Determination of the strain along [010] under uniaxial stress at which BiSb3Te6 (Pm) attains a given density

The density of BiSb3Te6 (Pm) is to be brought to 7.00 g/cm³, with a tolerance of 0.01 g/cm³, by varying the strain along [010] under uniaxial stress. All values are obtained from PBE+D3(BJ) calculations in VASP. It is assumed that runs are possible at -3, -2, -1 and 0 % and at no other settings.

The search is begun at 0 %, where 6.95 g/cm³ is found.
It is known that stretching a crystal usually lowers its density. With the current value too low, the setting is therefore moved to -2 %, and 7.00 g/cm³ is obtained.
Since this lies within the tolerance, no further run is needed.